This entry determines the strain along [010] under uniaxial stress at which the volume per atom of Cd2MoSiO7 (Cm) reaches 13.74 Å³, within 0.01 Å³, using PBEsol calculations in VASP. Runs exist for -3, -2, -1 and 0 % only.

The search begins at −3 %, with a result of 13.58 Å³. It is known that stretching a crystal usually gives it more volume. With the current value too low, the next run uses −2 % and yields 13.63 Å³. The last two runs, joined by a straight line, point to roughly +0.2 %. 0 % is the closest setting available and yields 13.73 Å³. The search is complete after three runs, since the result lies within the tolerance.